### Which biaxial strain in the (001) plane brings the density of Cr3Rh (Pm-3n) to a set value?

For Cr3Rh (Pm-3n), find the biaxial strain in the (001) plane that gives a density of 8.914 g/cm³, to within 0.010 g/cm³. You compute each setting with r2SCAN in VASP 6.6.1. For this task, you pick your runs from -1, -0.5, 0, +0.5 and +1 % and from nothing else.

A first calculation at -1 % gives 9.018 g/cm³. So far the result is too high. We know that stretching a crystal usually lowers its density. This tells us which side to search, and the next run uses -0.5 %, which gives 8.966 g/cm³.

A linear estimate from the last two runs points to about 0.00 %. You take the closest setting, 0 %, and get 8.914 g/cm³. The value is within the tolerance, and the search ends after three runs.